**Pressure required for a given lattice parameter a in TiSiO4 (P2/c)**

Calculations with SevenNet-l3i5 in SevenNet locate the pressure that brings the lattice parameter a of TiSiO4 (P2/c) to 5.1244 Å, within 0.0030 Å. Results are available solely for 0, 4, 8 and 16 GPa.

The search starts at 0 GPa, with 5.1912 Å. It is known that pressure usually shortens the lattice parameters. As the value obtained so far is too high, 4 GPa is chosen next and yields 5.1710 Å. A straight line through the last two runs reaches the target at about 13.2 GPa, and the nearest available setting, 16 GPa, gives 5.1228 Å. The target of 5.1244 Å is thus met within the tolerance.